For Nb4C3N (P-6m2), the aim was to find the share of Nb replaced by W at which the distance to the site's neighbours came to 2.2283 Å, to within 0.0009 Å. This was done by calculations with PBE, using VASP 6.6.1. No settings other than 0, 8.33, 12.5 and 25 % could be used for the runs.

The search began at 25 %, where the value came out at 2.2159 Å.

The opening run sat at the limit of the available settings and fell short of the target. With every remaining setting lying on one side, 8.33 % followed and gave 2.2284 Å.

This result met the target of 2.2283 Å within the tolerance, which ended the search after two runs.